Calculations with PBEsol in VASP are run on one candidate at a time to find which of 13 crystals that contain ruthenium has a density of states near the Fermi level of 0.98 states/eV per atom, within 0.03 states/eV per atom.

Values of the mean nearest-neighbour distance for all candidates, taken from earlier calculations, appear in the following table.

<table>
<tr><th>candidate</th><th>structure</th><th>mean nearest-neighbour distance (Å)</th></tr>
<tr><td>CoRu</td><td>P2/m</td><td>2.52</td></tr>
<tr><td>RuRe</td><td>P-3m1</td><td>2.65</td></tr>
<tr><td>Ni2RuSi6</td><td>I4/mmm</td><td>2.35</td></tr>
<tr><td>TiRu6Mo</td><td>P4/mmm</td><td>2.68</td></tr>
<tr><td>NiRu</td><td>C2/m</td><td>2.52</td></tr>
<tr><td>RuSiS4</td><td>Cmmm</td><td>2.29</td></tr>
<tr><td>RuMo2Si6</td><td>P-3m1</td><td>2.45</td></tr>
<tr><td>Rh3Ru7</td><td>P-6m2</td><td>2.63</td></tr>
<tr><td>NiPd2RuSi2</td><td>P3m1</td><td>2.47</td></tr>
<tr><td>IrRu3Ge4</td><td>R3</td><td>2.45</td></tr>
<tr><td>ZrRuSi2</td><td>Pmn2_1</td><td>2.52</td></tr>
<tr><td>Ru2SiGe</td><td>Pmc2_1</td><td>2.46</td></tr>
<tr><td>RuBiO3</td><td>R3m</td><td>2.05</td></tr>
</table>

Among crystals that contain ruthenium, earlier results indicate that a larger mean nearest-neighbour distance mostly goes with a higher density of states near the Fermi level, so the search was steered by the mean nearest-neighbour distance of each candidate. The search starts with Ni2RuSi6, whose density of states near the Fermi level comes out at 0.28 states/eV per atom. The result is too low. A crystal with a larger mean nearest-neighbour distance is chosen next, namely TiRu6Mo, with 2.68 Å, and the calculation gives 1.18 states/eV per atom. From a straight line through the previous two points, the target should correspond to a mean nearest-neighbour distance of about 2.61 Å. The candidate nearest to this is Rh3Ru7, with 2.63 Å, which gives 0.97 states/eV per atom. With this the search ended, since this crystal meets the target of 0.98 states/eV per atom, after three runs in total.